Among 10 films that contain oxygen, we look for one whose electron affinity is 3.10 eV, to within 0.09 eV. Each candidate is calculated separately with LDA, using SIESTA. Before these calculations, the structures were relaxed with a different method, r2SCAN. The following table gives the band gap for each candidate, as obtained in earlier calculations.

```
candidate          crystal structure    film  band gap (eV)
TaRhO4(110)                   I4_1md   4.7 Å           0.68
Ga2O3(100)                      C2/m  17.9 Å           2.07
YAuO2(10-10)                P6_3/mmc  12.2 Å           2.65
YNbO4(001)                      P2/c  10.5 Å           3.42
ScInO3(11-20)                    R3m   6.8 Å           2.30
MgZn2Cd3O6(10-10)               P31m  10.1 Å           0.96
HfNbO4(100)                  P-42_1m   9.6 Å           0.44
HfGeN2O(010)                      Cc  12.3 Å           1.96
MgHf2O5(001)                    Cmcm  10.4 Å           3.79
TaAlO4(100)                     C2/m  11.6 Å           3.79
```

The choice is guided by what earlier results show for films that contain oxygen. Within this group, a larger band gap mostly comes with a smaller electron affinity.

We start the search with MgHf2O5(001) and obtain 1.82 eV. Since the value is too low, the next candidate should have a smaller band gap. We take YAuO2(10-10), with 2.65 eV, which gives 3.05 eV. This is close enough to the target, so we have found the crystal in question.